Setting the mean nearest-neighbour distance of GdRu2Si2 (I4/mmm) by varying the biaxial strain in the (001) plane

We search for the biaxial strain in the (001) plane at which the mean nearest-neighbour distance of GdRu2Si2 (I4/mmm) equals 2.5558 Å within 0.0007 Å, using MACE-MPA-0 in MACE. Runs can only be done at -0.5, 0, +0.5 and +1 %. Nothing in between is available.

The first run, at 0 %, gives 2.5509 Å.
We know that stretching a crystal usually moves its atoms apart. With the value so far too low, the next setting to try is +1 %. It gives 2.5581 Å.
The linear estimate from the last two runs puts the target near +0.68 %. We run at +0.5 %, the closest setting, and obtain 2.5544 Å.
No available setting meets the tolerance. The neighbours +0.5 % and +1 % bracket 2.5558 Å, and of these +0.5 % comes closest at 2.5544 Å. Linear interpolation puts the target near +0.69 %.